In this part I wanted to find out at which pressure the band gap of CdPbS2 (P3m1) reaches 1.401 eV, within 0.007 eV. To answer this I ran calculations with r2SCAN in VASP. My calculations are limited to the settings 0, 0.5, 1 and 2 GPa.

I started at 0 GPa and got 1.471 eV. Since I had started at one end of the range and the result was too high, I could only move in one direction. I chose 1 GPa next, and it gave 1.399 eV. Since this lies within the tolerance, I took it as the final result and stopped. Between the runs, the value should pass exactly 1.401 eV at about 0.972 GPa, according to an interpolation.